### WS2 (single layer) and biaxial strain in its plane: a step-by-step search for a wanted mean nearest-neighbour distance

Here we search for the biaxial strain in its plane that brings the mean nearest-neighbour distance of WS2 (single layer) to 2.4034 Å, to within 0.0030 Å. Each trial is a calculation with Stillinger-Weber in LAMMPS. Only 0, +1.2, +2.4 and +4.8 % are available as settings for the runs, and any answer must be chosen from among them.

The first run is made at +2.4 % and gives a value of 2.4203 Å. With a value that is too high, we can use what physics tells us to pick the next setting. In this case stretching a crystal usually moves its atoms apart, which points toward +1.2 %, and that setting gives 2.4048 Å. This is close enough to 2.4034 Å to count as a match, so no further runs are needed. In total we made two runs.